Strain along [001] under uniaxial stress as a control on the volume per atom of TiMo (Cmmm)

Calculations with WC in ABINIT are used to determine the strain along [001] under uniaxial stress at which TiMo (Cmmm) has a volume per atom of 15.64 Å³, to within 0.01 Å³. Calculations are available only at the following settings: -1.5, 0, +1.5 and +3 %.

The first run, at 0 %, gives 15.52 Å³. The current value is too low, and the physics offers a clear guide here: stretching a crystal usually gives it more volume. Following this, the search turns to +3 %, where the value is 15.64 Å³. The value falls within the tolerance, and the search stops here, having used two runs.